This part searches for a value of the biaxial strain in the (0001) plane that brings the mean nearest-neighbour distance of CaMg2As2 (P-3m1) to 2.7407 Å. Results within 0.0020 Å count as a match. The method is PET-OMat-S+D3(BJ), and the program is UPET. Runs are possible only at the following settings: -0.8, 0, +0.8 and +1.6 %.

The first run, at -0.8 %, gives 2.6962 Å. So far the result is too low. Since stretching a crystal usually moves its atoms apart, the next setting should be +0.8 %. The run with +0.8 % gives 2.7254 Å. The last two runs define a straight line. This line reaches the target at roughly +1.64 %. The run at the nearest setting, +1.6 %, gives 2.7403 Å. The target of 2.7407 Å is met within the tolerance. The search took three runs.